We want the strain along [11-20] under uniaxial stress at which the mean nearest-neighbour distance of ScIn3O6 (R3) reaches 2.0870 Å, within 0.0004 Å. LDA calculations in VASP answer this. The runs exist for -2, -1, 0, +1 and +2 %, and for no other settings.

At 0 % the calculation gives 2.0861 Å.
Our current result is too low. Because stretching a crystal usually moves its atoms apart, we choose +1 % next. That run gives 2.0871 Å.
This meets the target of 2.0870 Å. The search ends.
An interpolation gives about +0.90 % for exactly 2.0870 Å.